This entry records a search for the pressure that brings the volume per atom of SrCaHf2O6 (P4/mmm) to 13.381 Å³, with a tolerance of 0.030 Å³. Each run uses PBEsol in ABINIT. The settings open to calculation are limited to 0, 2.5, 5 and 10 GPa.

Starting at 0 GPa, the result is 13.547 Å³. At this stage the result is too high. It is known that pressure lowers the volume per atom, so the search moved to 2.5 GPa, which gave 13.360 Å³. As this is within the tolerance around the target, the search ends.